### Matching a wanted band gap among crystals of space group Imm2

Among 8 crystals of space group Imm2, we seek one whose band gap is 1.3 eV, within 0.1 eV. Calculations with r2SCAN+rVV10 in VASP 6.6.1 check the candidates one at a time. A separate method, LDA, was used earlier to relax the crystal structures. Here are the candidates with their mean atomic mass, which is already known.

```
candidate    mean atomic mass (u)
Hf4W3                         181
TiGe3O8                        33
Hf4Nb3                        142
AlIn6Sb3As4                    99
In3SbAsP                       95
Cd4PbSe5                      105
Hg4PbSe5                      140
Ga3SbAsP                       73
```

For crystals of space group Imm2, earlier results point one way. When the mean atomic mass is higher, the band gap is mostly smaller. That helps decide which candidate to try.

We start with Hf4W3. The result is 0.0 eV. That is too low. So the next crystal should have a lower mean atomic mass. We pick AlIn6Sb3As4, with 99 u. It gives 0.2 eV. That falls short. Next is Ga3SbAsP, whose mean atomic mass is lower at 73 u. The calculation yields 0.8 eV. To bring the value up, we need a lower mean atomic mass. TiGe3O8 has 33 u and gives 2.4 eV. So the search comes up empty. The wanted mean atomic mass should sit between 33 u and 73 u. That follows from the results so far and from the rule that guided the search. But none of the remaining candidates lies in that range. The closest was Ga3SbAsP, with 0.8 eV.